Setting the volume per atom of CoNiRuSi6 (I4mm) by way of the pressure

We look for the pressure that brings the volume per atom of CoNiRuSi6 (I4mm) to 12.96 Å³ (tolerance 0.02 Å³), calculating with PBEsol in VASP 6.6.1. The available settings are 0, 1.5, 3, 4.5 and 6 GPa, and no others.

The search begins at 0 GPa, with a result of 13.36 Å³. So far the result is too high. We know that pressure lowers the volume per atom. That points to 1.5 GPa, which gives 13.25 Å³.

A linear estimate from the last two points puts the target near 5.5 GPa. We run the closest available setting, 6 GPa, and get 12.95 Å³. This meets the target, and we stop.

For reference, the full set of runs in the order they were done:

```json
[
  {"pressure (GPa)": 0, "volume per atom (Å³)": 13.36},
  {"pressure (GPa)": 1.5, "volume per atom (Å³)": 13.25},
  {"pressure (GPa)": 6, "volume per atom (Å³)": 12.95}
]
```